We look for a density of 5.65 g/cm³, within 0.20 g/cm³, among 10 crystals that contain copper. Each candidate is calculated in turn with r2SCAN in GPAW. For every candidate the mean atomic mass is known in advance. It is given in the table below.

```
candidate     structure  mean atomic mass (u)
Cu2Ge      antifluorite                  66.6
Al4CuRh          P4/mmm                  45.7
Cu3Ir              Cmmm                  95.7
BaCu2As2         I4/mmm                  82.9
Cu2AuSn           P-6m2                 110.7
Cu5AuSn2           Amm2                  94.0
CuAg               R-3m                  85.7
Cu3Sb2P4          P-43m                  62.0
LuAl8Cu4         I4/mmm                  49.6
Ni3Cu3Sn2           R3m                  75.5
```

The choice is guided by a trend seen earlier for crystals that contain copper. Those with a higher mean atomic mass mostly show a higher density.

First calculated: Cu2Ge, giving 7.41 g/cm³. Since the value lies above the target, we take LuAl8Cu4, whose mean atomic mass is lower at 49.6 u. Its result is 5.55 g/cm³. So this crystal meets the target 5.65 g/cm³, and no further candidates need to be checked.